Which share of As replaced by P gives Al4Ga2Sb3As3 (Pm) a mean nearest-neighbour distance of 2.4811 Å, within 0.0040 Å? Calculations with PET-OMat-S in UPET settle this. We can run the calculations only at 0, 33.3, 66.7 and 100 %.

We start at 66.7 % and get 2.5026 Å. This is too high, and one run does not show which way to go, so we try 33.3 % next. It gives 2.5243 Å. Fitting a straight line to the last two runs puts the target near 100 %. We take 100 %, the closest setting, which yields 2.4808 Å. This meets the target of 2.4811 Å within the tolerance, which ends the search after three runs.